**A worked example: biaxial strain in the (010) plane and the volume per atom of TiSiO4 (P2)**

Here we search for one setting. What biaxial strain in the (010) plane brings the volume per atom of TiSiO4 (P2) to 17.317 Å³? We accept any result within 0.030 Å³. The runs use VASP 6.6.1 with PBE. Keep in mind that we cannot pick any setting we like. Runs exist for 0, +1, +2 and +3 % and nothing else.

The first run is at 0 %. It gives 16.705 Å³. Physics tells us that stretching a crystal usually gives it more volume. The value is too low, so we step to +1 %. The result is 16.996 Å³. Fit a straight line to the last two points. The target falls at roughly +2.1 %. So we run at +2 %, the nearest setting. We get 17.155 Å³. A linear estimate from the last two runs puts the target near +3.0 %. We take the closest setting we have, +3 %. The result is 17.302 Å³. That is within the tolerance, so the search ends.